## Finding the biaxial strain in the (010) plane that gives Sc2Ga3InN6 (Pm) a target density

This page tracks a search for the biaxial strain in the (010) plane that brings the density of Sc2Ga3InN6 (Pm) to 6.547 g/cm³ within 0.010 g/cm³, with each run done in VASP 6.6.1 at the PBEsol level. Runs are only possible at the following settings: -1.5, -0.75, 0, +0.75 and +1.5 %.

A first run at -0.75 % comes out at 6.591 g/cm³. Our current value is too high. Physics points the way here: stretching a crystal usually lowers its density. Following that, we moved to +0.75 % and obtained 6.452 g/cm³. Fitting a straight line through the two most recent results gives about -0.28 %, and the nearest setting, 0 %, yields 6.522 g/cm³. The search ends without a setting that meets the tolerance. The target of 6.547 g/cm³ lies between the results for the neighbouring settings -0.75 % and 0 %, but neither comes close enough. The nearer of the two is 0 %, with 6.522 g/cm³, and a straight line between the two results reaches the target at about -0.27 %.

The table below lists every run described above, in the order they were carried out.

```
strain (%)  density (g/cm³)
-0.75                 6.591
0.75                  6.452
0                     6.522
```